## Searching among crystals of three elements for a target net spin moment per atom

Among 11 crystals of three elements, we look for a net spin moment per atom of 0.784 μB, within 0.030 μB. The net spin moment per atom of each candidate is calculated in turn, with WC in SIESTA 5.4.2. Before these calculations, the structures had been relaxed with PBE, which is not the method used for the values here.

For each candidate, the density of states near the Fermi level is known from previous calculations. We list these values first.

| candidate | DOS within 0.2 eV of the Fermi level (states/eV per atom) |
|---|---|
| MnFe3B4 (Pm) | 0.614 |
| CrHg2O4 (I4/mmm) | 0.308 |
| Nb2VN3 (Immm) | 0.587 |
| AlCoCu (P3m1) | 0.885 |
| AlCoNi (P3m1) | 1.048 |
| CoNi6Pt (P4/mmm) | 1.482 |
| TiCrO4 (Cmmm) | 0.261 |
| CoNi2Cu2 (I4/mmm) | 1.338 |
| FeNiB2 (Amm2) | 0.387 |
| Fe5Pt2Os (Cmmm) | 1.247 |
| LaNiO3 (R-3c) | 0.377 |

The search is guided by a trend seen in earlier results for crystals of three elements, where a higher density of states near the Fermi level mostly goes with a larger net spin moment per atom.

For CoNi2Cu2, our first candidate, the calculation gives 0.550 μB.

To bring the result up, we pick a crystal with a higher density of states near the Fermi level, namely CoNi6Pt at 1.482 states/eV per atom. The calculation gives 0.773 μB.

So this crystal fits the target within the tolerance, and we stop here.